### A search through crystals that contain selenium for a specific mean nearest-neighbour distance

To find which of 10 crystals that contain selenium has a mean nearest-neighbour distance of 2.4505 Å within 0.0100 Å, I calculated the mean nearest-neighbour distance for one candidate at a time with r2SCAN in VASP.

For each candidate the mean atomic mass is already available:

```
candidate,mean atomic mass (u)
Hg4Te3Se (P-4m2),158.02
Mg2Cd2Te3Se (Cm),91.90
Cd5Se2S3 (Cm),81.62
La4SeS3O4 (Cm),66.23
CdGeSe2 (P4/mmm),85.75
Zn2InCuSe4 (I-42m),78.13
MnSe (zinc blende),66.95
Ge5Te3SeS (Cm),85.70
ZnSnTeSe (P3m1),97.67
Pb5Se3S2 (R-3m),133.70
```

What helps in picking candidates is that, for crystals that contain selenium, earlier results mostly pair a higher mean atomic mass with a larger mean nearest-neighbour distance. I started with Ge5Te3SeS, which gives 2.6498 Å. That is too high, so the next candidate should have a lower mean atomic mass: La4SeS3O4, with 66.23 u. It gives 2.3113 Å. Drawing a straight line through the last two points, the target sits near a mean atomic mass of 74.24 u. The closest remaining crystal is Zn2InCuSe4, at 78.13 u, which gives 2.4516 Å. So this crystal is the one, found after three runs.